**Searching crystals that contain indium for a wanted mean nearest-neighbour distance**

Using LDA in GPAW 26.7.0, candidates among 10 crystals that contain indium are calculated one by one until one has a mean nearest-neighbour distance within 0.0300 Å of 2.1266 Å. Already available for every candidate is its mean atomic mass:

| candidate | structure | mean atomic mass (u) |
|---|---|---|
| In2Cu | antifluorite | 97.7 |
| Hf3Ga3In2 | P-6m2 | 121.8 |
| InAgS | Cmme | 84.9 |
| LiIn2Ir | Heusler | 107.2 |
| Li2InPd | F-43m | 58.8 |
| GaInO3 | R3m | 46.5 |
| InTlCo4 | P-6m2 | 92.5 |
| GaIn3Sb4 | P-43m | 112.7 |
| NbInPb2O6 | P4/mmm | 71.8 |
| VInO4 | Cmcm | 38.3 |

Since earlier results for crystals that contain indium mostly pair a higher mean atomic mass with a larger mean nearest-neighbour distance, this trend directs the search.

For InTlCo4, the first candidate, the calculation gives 2.4606 Å. The result lies above the target, so NbInPb2O6, whose mean atomic mass is lower at 71.8 u, is tried. It gives 2.1261 Å. Since this result meets the target within the tolerance, this crystal is the answer.